Finding a wanted minimum direct gap among films that contain silicon

Which of 13 films that contain silicon has a minimum direct gap of 2.723 eV, to within 0.100 eV? We calculate the minimum direct gap one candidate at a time with r2SCAN in the unnamed code.

For each candidate the mean nearest-neighbour distance is already known from earlier calculations:

| candidate | crystal structure | film | mean nearest-neighbour distance (Å) |
|---|---|---|---|
| SnGeSiC(11-20) | R3m | 3.8 Å | 1.997 |
| SiO2(10-10) | P3_121 | 7.2 Å | 1.556 |
| WMoSi2C4(11-20) | P3m1 | 7.7 Å | 1.882 |
| SiGeN2O(100) | P2_1 | 19.1 Å | 1.683 |
| Lu2Si3N4O3(100) | P-42_1m | 3.8 Å | 1.762 |
| Al2SiGeO7(010) | Cm | 3.9 Å | 1.745 |
| Si2GeC(11-20) | P3m1 | 3.5 Å | 1.915 |
| SiGeO4(010) | Cmmm | 15.3 Å | 1.794 |
| Sc2TiSiO7(010) | Cm | 13.0 Å | 1.772 |
| Si3As3N(0001) | P6_3/m | 9.6 Å | 2.041 |
| Al8SiSnC4(11-20) | – | 7 Å, Sn at the surface | 2.042 |
| CdSiP2(110) | I-42d | 14.0 Å | 2.307 |
| SiGeSnN4(010) | P2_1/m | 7.9 Å | 1.771 |

The choice is guided by a trend seen in earlier results for films that contain silicon: a larger mean nearest-neighbour distance mostly means a smaller minimum direct gap.

1. We start with Si3As3N(0001), which gives 1.546 eV.
2. That falls short. A crystal with a smaller mean nearest-neighbour distance is next, namely WMoSi2C4(11-20) at 1.882 Å, giving 0.192 eV.
3. This goes against the rule of thumb, since WMoSi2C4(11-20) moved away from the target. The mean nearest-neighbour distance is clearly not the only factor, and the search goes on. Since the value is too low, we move to SiO2(10-10), which has a smaller mean nearest-neighbour distance (1.556 Å). The result is 2.771 eV.

This is the crystal we were after, which ends the search after three runs.